Finding a target longitudinal speed of sound among crystals with the cubic Laves structure

The goal here is to find, among 9 crystals with the cubic Laves structure, one with a longitudinal speed of sound of 5.439 km/s, within 0.070 km/s. Candidates were calculated one after another with MACE-MPA-0 in MACE.

Below are the candidates with their mean atomic mass, a property known in advance.

\begin{tabular}{lr}
\hline
candidate & mean atomic mass (u) \\
\hline
LuMg2 & 74.53 \\
CsBi2 & 183.62 \\
ZrMo2 & 94.37 \\
Co2Mo & 71.27 \\
NbZn2 & 74.56 \\
YZn2 & 73.22 \\
TiZn2 & 59.54 \\
YAl2 & 47.62 \\
ZrZn2 & 73.99 \\
\hline
\end{tabular}

The choice is guided by earlier results for crystals with the cubic Laves structure. In these, crystals with a higher mean atomic mass mostly have a lower longitudinal speed of sound.

1. First in line is YAl2. Its longitudinal speed of sound is 6.090 km/s.
2. The result lies above the target. We therefore moved to a higher mean atomic mass and tried Co2Mo (71.27 u), which gives 5.688 km/s.
3. Drawing a straight line through the two most recent results gives a mean atomic mass of roughly 85.92 u. Among those left, ZrMo2 (94.37 u) is nearest, and its result is 5.403 km/s.

This crystal meets the target of 5.439 km/s and is the one we wanted. The search took three runs.